Which of 10 crystals of space group P-43m that contain carbon has a lattice parameter a of 4.652 Å, within 0.040 Å? We answer this by calculating one candidate at a time with SevenNet-l3i5 in SevenNet 0.13.0.

Before the search, the mean atomic mass of each candidate is available. The values are these:

```
candidate  mean atomic mass (u)
Ge3Sn4C                    88.1
Zr3SiC4                    43.7
GeSn4C3                    72.9
SiSn3C4                    54.0
Si4Ge3C                    42.8
Ge7C                       65.1
Si7C                       26.1
Si3C5                      18.0
Ti3NbC4                    35.6
Mo3SiC4                    45.5
```

The choice is guided by earlier results for crystals of space group P-43m that contain carbon. In those, crystals with a higher mean atomic mass mostly show a larger lattice parameter a.

1. Run 1: Si4Ge3C, which gives 5.311 Å.
2. The value exceeds the target. A candidate with a lower mean atomic mass is Si3C5 (18.0 u), and its result is 4.217 Å.
3. Linear estimate from the last two points: a mean atomic mass of about 27.9 u. The closest remaining candidate is Si7C, at 26.1 u, and it yields 5.233 Å.

The search ran for three runs and did not find the wanted crystal. Both the rule that steered it and the results so far call for a mean atomic mass between 18.0 u and 26.1 u. The list of untried candidates contains no crystal with a mean atomic mass in that range. The closest result was that of Si3C5, 4.217 Å.